# Screening crystals that contain cadmium by volume per atom

Among 11 crystals that contain cadmium, one with a volume per atom of 9.66 Å³ is sought, within 0.70 Å³. The volume per atom comes from LDA runs in the unnamed plane-wave code, one candidate after the other.

Known mean atomic mass of the candidates:

| candidate | structure | mean atomic mass (u) |
|---|---|---|
| Mg3AlCd3 | Cm | 62 |
| Zn5CdSe6 | P3m1 | 76 |
| CdSnO2 | P4mm | 66 |
| Be2Cd2HgTe5 | R3m | 108 |
| CdTe | zinc blende | 120 |
| Cs2CdPbBr6 | Pmm2 | 106 |
| MgCdSe2 | I-42d | 74 |
| ZnCdTe2 | P-4m2 | 108 |
| Zn3CdO4 | C2/m | 47 |
| Cd8SiGe2Sn | I4/mmm | 99 |
| Cd2HgSeS2 | Cm | 95 |

The choice is guided by earlier results for crystals that contain cadmium: where the mean atomic mass is higher, the volume per atom is mostly larger as well.

For Cd8SiGe2Sn, the first candidate, the volume per atom comes out as 22.31 Å³.

That is too high, so the next candidate has a lower mean atomic mass: CdSnO2, at 66 u. It gives 16.05 Å³.

The result exceeds the target, so a crystal with a lower mean atomic mass follows. Zn3CdO4, with 47 u, gives 10.13 Å³.

The result lies within the tolerance, so this is the crystal being sought.